# Finding a crystal with a set band gap among crystals of space group Pa-3

Among 13 crystals of space group Pa-3, one with a band gap of 1.384 eV is sought. The tolerance is 0.200 eV. Candidates are calculated one after another with HSE06@PBE in GPAW. The crystal structures had been relaxed with PBE before these calculations. Each candidate appears below with its known mean atomic mass.

| candidate | mean atomic mass (u) |
|---|---|
| ZnSe2 | 74.4 |
| GaP | 50.3 |
| MgO2 | 18.8 |
| CdS2 | 58.8 |
| RuS2 | 55.1 |
| ZnS2 | 43.2 |
| GaHO2 | 25.7 |
| SrTe2 | 114.3 |
| HfS2 | 80.9 |
| GeO2 | 34.9 |
| MgF2 | 20.8 |
| MgTe2 | 93.2 |
| RuSe2 | 86.3 |

The choice of candidates is guided by earlier results. For crystals of space group Pa-3, those with a higher mean atomic mass mostly have a smaller band gap.

GeO2 is calculated first. It gives 2.137 eV. Too high a value calls for a higher mean atomic mass. The next candidate is ZnS2, at 43.2 u. The result is 2.466 eV. ZnS2 does not follow the rule of thumb. Its result lies further from the target. Clearly the mean atomic mass is not the whole story, and the search continues. With the value above the target, we moved to CdS2, whose mean atomic mass of 58.8 u is higher, and found 2.073 eV. A straight line through the last two results puts the target at a mean atomic mass of about 86.1 u. Among the remaining candidates, RuSe2 comes nearest, at 86.3 u. It gives 1.065 eV. By a straight line through the last two points, the target lies near a mean atomic mass of 77.6 u. Of the candidates left, ZnSe2 is closest, with 74.4 u. It yields 1.651 eV. A linear estimate from the last two results gives a mean atomic mass of about 79.8 u. The closest remaining candidate is HfS2, with 80.9 u. Its result is 1.487 eV. The result matches the target of 1.384 eV within the tolerance. The search ends with this crystal.